## Selection from aluminium-doped crystals on the basis of substitution energy

This memo sets out a search among 12 aluminium-doped crystals for a substitution energy of -0.8 eV within 0.1 eV, calculating one candidate at a time with SevenNet-0 in SevenNet.

The change in volume per atom of each candidate is known from earlier calculations and is listed below.

```
candidate,crystal structure,defect,change in volume (%)
MgZnSe2,R3m,"Al-doped, cell of 28 atoms",0.0
SiGe3O8,C2/m,"Al-doped, cell of 36 atoms",0.1
WSiGe,I4mm,"Al-doped, cell of 27 atoms",0.5
MgZnF4,Cmmm,"Al-doped, −2% biaxial strain in the (001) plane, cell of 24 atoms",-1.1
Sc6InCd,P-6m2,"Al-doped, cell of 48 atoms",-0.6
CuS,P4_2/mmc,"Al-doped, cell of 32 atoms",0.2
Ga2SeS2,I4_1md,"Al-doped, cell of 30 atoms",-0.2
Mg3ZnO4,P2/m,"Al-doped, cell of 32 atoms",0.9
Zn3Hg2Se3S2,R3m,"Al-doped, cell of 30 atoms",-1.3
Zn2SiSnO6,R3,"Al-doped, cell of 40 atoms",-1.6
ZrCo2,cubic Laves,"Al-doped, cell of 24 atoms",1.2
CoNiPt,P3m1,"Al-doped, cell of 27 atoms",-1.1
```

Past results for aluminium-doped crystals suggest that a larger change in volume per atom mostly means a higher substitution energy, and this is used to guide the search. We began with Al-doped WSiGe, which gives -0.1 eV. Since the value is too high, the search moves to a smaller change in volume per atom and takes Al-doped Ga2SeS2 (-0.2 %), which yields -0.9 eV. That identifies the crystal sought. The search is complete after two runs.